### Matching a target minimum direct gap within crystals of space group Amm2

I look for a minimum direct gap of 1.999 eV, within 0.100 eV, among 11 crystals of space group Amm2. Each candidate is calculated separately with LDA in VASP. Earlier calculations give the formation energy of each candidate:

```
candidate  formation energy (eV/atom)
Hf3SnO8                         -3.46
Al4AsP3                         -0.57
VInPb2O6                        -1.99
Ga4AsP3                         -0.39
Zn4TeSe2S                       -0.61
Sr2HfTiO6                       -3.67
NbAlPb2O6                       -2.53
BaZr2PbO6                       -3.26
SrCaHf2O6                       -3.73
LiYS2O8                         -2.43
SrHf2SnO6                       -3.33
```

For crystals of space group Amm2, I know from earlier results that the minimum direct gap is mostly smaller when the formation energy is higher. I pick candidates accordingly. SrHf2SnO6 comes first. It gives 3.365 eV. The result is above the target, so the next pick has a higher formation energy. That is VInPb2O6, with -1.99 eV/atom, and it gives 2.407 eV. Too high. Moving to a higher formation energy, the next choice is Zn4TeSe2S (-0.61 eV/atom), which yields 0.562 eV. The search did not find the crystal. I expect its formation energy to be between -1.99 eV/atom and -0.61 eV/atom, given the results so far and the rule that guided the search. No untried candidate lies in that window. The nearest was VInPb2O6, at 2.407 eV.